The task is to find which of 10 crystals of three elements comes to a band gap of 1.12 eV, allowing 0.10 eV. The candidates are calculated with HSE06@PBE in GPAW, one at a time. A separate method, r2SCAN, was used to relax the crystal structures before these calculations were made.

Each candidate's mean atomic mass is known in advance and appears in the table below.

```
candidate  structure  mean atomic mass (u)
Ga3InN4        I-42m                 47.50
WPb3O6         Fm-3m                 90.14
TlBiTe2         R-3m                167.14
K3MoI6         Fm-3m                 97.46
Ga2AsP           R3m                 61.34
Cs2SeBr6       Fm-3m                 91.58
SrGa2Te4        Cccm                105.35
LaSCl         P4/nmm                 68.81
Ga7InAs8          Pm                 75.14
NbAlO4          C2/m                 30.65
```

For crystals of three elements, previous calculations suggest that a higher mean atomic mass usually goes together with a smaller value of the band gap. The search made use of this trend. The first calculation is for Cs2SeBr6 and gives 2.66 eV. The result lies above the target, so SrGa2Te4 is tried next, as its mean atomic mass is higher (105.35 u). It gives 1.09 eV. The result is within the tolerance, which means this crystal is the answer, found after two runs.